Which of these 12 crystals that contain aluminium has a volume per atom of 14.466 Å³, within 0.700 Å³? I calculate the volume per atom one candidate at a time, with PW91 in SIESTA 5.4.2. The mean atomic mass of each candidate is already known:

```
candidate,mean atomic mass (u)
Al4Ga3As2N5 (R3m),38.36
Al2Mo (P4/mmm),49.97
TiAl2Cu (P4/mmm),41.34
Al2CoRu (I4/mmm),53.49
AlBPN (P3m1),20.69
NbAlW (P-6m2),101.24
VAlC2 (R-3m),25.49
HfAlC2 (R-3m),57.37
AlAgTe2 (I-42d),97.51
AlGaInP3 (P3m1),50.74
AlIn2SbAs2 (I-4m2),88.04
AlAgSeS (I2_12_12_1),61.47
```

For crystals that contain aluminium, I know from earlier results that the volume per atom is mostly larger when the mean atomic mass is higher. I pick candidates accordingly. I begin with AlIn2SbAs2 and get a volume per atom of 29.679 Å³. Too high. Moving to a lower mean atomic mass, the next choice is Al4Ga3As2N5 (38.36 u), which yields 14.049 Å³. This crystal meets the target. Done after two runs.